Among 10 crystals that contain phosphorus, one is sought whose band gap equals 4.1 eV to within 0.1 eV. Calculations with HSE06@PBE in GPAW 26.7.0 are made for a single candidate at a time. Each structure had already been relaxed with PBEsol, and these calculations were performed on the resulting geometries.

The mean atomic mass is already known for every candidate and is listed below.

| candidate | structure | mean atomic mass (u) |
|---|---|---|
| In2AsP | Ama2 | 83.9 |
| Ga2InP3 | C222_1 | 57.9 |
| Ca3PH3 | Pm-3m | 22.0 |
| Al2GaIn3As4P2 | Pm | 69.1 |
| ZnSnP2 | I-42d | 61.5 |
| AlIn5B2P8 | Pm | 54.4 |
| LiGePO4 | I-4 | 24.9 |
| Ca2PCl | P3m1 | 36.6 |
| P3N5 | Imm2 | 20.4 |
| Al2GaSbP2 | Cm | 51.2 |

For crystals that contain phosphorus, previous results indicate that the band gap is mostly smaller where the mean atomic mass is higher, and the search makes use of this.

First to be calculated is Ca3PH3, with a band gap of 3.4 eV. This is too low, so a crystal with a lower mean atomic mass comes next: P3N5, whose mean atomic mass is 20.4 u. It gives 4.1 eV. This crystal is therefore the one being looked for.